Exercise: the biaxial strain in the (0001) plane that gives Re (hcp) a chosen volume per atom

The volume per atom of Re (hcp) is to reach 14.83 Å³, within 0.02 Å³, by a suitable choice of biaxial strain in the (0001) plane. Calculations with PBEsol in VASP 6.6.1 find it. Runs are possible only at -0.75, 0, +0.75 and +1.5 %.

Run 1, at 0 %, gives 14.56 Å³.

The value is too low. We know that stretching a crystal usually gives it more volume, so +1.5 % is the setting to try, and it yields 14.83 Å³.

Close enough to 14.83 Å³, within the tolerance. Done.